Calculations with PET-MAD-S 1.6 in UPET 0.3.1 are used, one candidate at a time, to find which of 14 crystals of space group P6_3mc has a maximum zone-centre phonon frequency without LO shift of 172.10 cm⁻¹ to within 20.00 cm⁻¹.

The table below lists the mean nearest-neighbour distance of each candidate, taken from earlier calculations.

| candidate | mean nearest-neighbour distance (Å) |
|---|---|
| LuCdGe | 2.808 |
| WMo3N4 | 2.160 |
| ZnTe | 2.643 |
| MgAuAs | 2.688 |
| ZnCdSe2 | 2.507 |
| NaCdP | 2.652 |
| HgS | 2.569 |
| ZnPbSe2 | 2.589 |
| NbTlSi2 | 2.586 |
| CsSnAs | 3.023 |
| ZnTlGe | 2.585 |
| Ti2MoSiC2 | 2.200 |
| LuPdGe | 2.665 |
| Hg2SeS | 2.601 |

The choice of the next candidate draws on earlier results for crystals of space group P6_3mc: there, a larger mean nearest-neighbour distance mostly accompanies a lower maximum zone-centre phonon frequency without LO shift. A first calculation for Ti2MoSiC2 yields 634.34 cm⁻¹. Since the value is too high, a crystal with a larger mean nearest-neighbour distance is chosen next. This is LuCdGe, with 2.808 Å, and it gives 180.86 cm⁻¹. The tolerance is satisfied, which identifies this crystal as the one the search was looking for.